Calculations with PBE in CP2K 2026.2, carried out for one candidate at a time, are used to find which of 13 crystals that contain yttrium has an effective hole mass of 1.82 mₑ within 0.05 mₑ. The crystal structures were relaxed beforehand with PBEsol. Values of band gap for the candidates, obtained in earlier calculations, are collected in the table below.

| candidate | band gap (eV) |
|---|---|
| Li4YTaO6 (C2) | 4.09 |
| LaYAl2O6 (Fm-3m) | 3.07 |
| LaYGa2O6 (Fm-3m) | 2.95 |
| YNbO4 (P2_1) | 2.60 |
| YAlGa2N4 (Pm) | 1.35 |
| Y2ScInN4 (R-3m) | 0.82 |
| Y2ScInN4 (Cm) | 0.96 |
| Y2Sc2GaN5 (R3m) | 0.38 |
| YScO3 (P3m1) | 3.69 |
| YSc2InN4 (I-4m2) | 0.74 |
| LaYTa2O8 (C2) | 3.97 |
| YAl3Ga2N6 (Cm) | 2.50 |
| Y2TaNbO8 (P2) | 3.59 |

Among crystals that contain yttrium, a larger band gap has in earlier results mostly gone together with a larger effective hole mass, and the selection follows this relation.

The search begins with Y2Sc2GaN5, whose effective hole mass comes out as 0.60 mₑ.

A result below the target calls for a crystal with a larger band gap. The next candidate, LaYGa2O6 (2.95 eV), gives 0.79 mₑ.

As the result falls short of the target, the next candidate has a larger band gap. This is Li4YTaO6, at 4.09 eV, which gives 1.79 mₑ.

This crystal thus meets the target of 1.82 mₑ within the tolerance and ends the search after three runs.